This experiment determines, with rev-vdW-DF2 in VASP, the biaxial strain in the (111) plane at which Si (diamond) has a minimum direct gap within 0.06 eV of 2.26 eV. The available settings are limited to 0, +1.5, +3 and +4.5 %, and each run uses one of these.

Starting at 0 %, the calculation yields 2.59 eV. The first run used an end setting of the range and its result was too high, so only settings on one side remain. The next is +3 %, which gives 2.09 eV. A straight line through the last two runs reaches the target at about +2.0 %. The nearest available setting is +1.5 %, which gives 2.39 eV. Settings +1.5 % and +3 % are neighbours, and the target of 2.26 eV lies between their results. Neither result is acceptable. The closest is that for +1.5 %, namely 2.39 eV, and linear interpolation between the two suggests the target would be met at about +2.2 %.